At which pressure does SiO2 (P6_222) attain a lattice parameter a of 5.084 Å within 0.008 Å? I address this question with PBE+D3(BJ) in VASP. The settings available to me were 0, 2.5, 5 and 10 GPa, and I have no results in between.

A first calculation at 10 GPa results in 4.929 Å. At this point my result was too low. It is known that pressure usually shortens the lattice parameters, so the next setting I chose was 5 GPa, and it yielded 5.006 Å. From a linear estimate based on the last two runs, I expect the target near −0.1 GPa. I run the closest available setting, 0 GPa, and obtain 5.080 Å. This matches the target of 5.084 Å within the tolerance, so I stopped the search after three runs.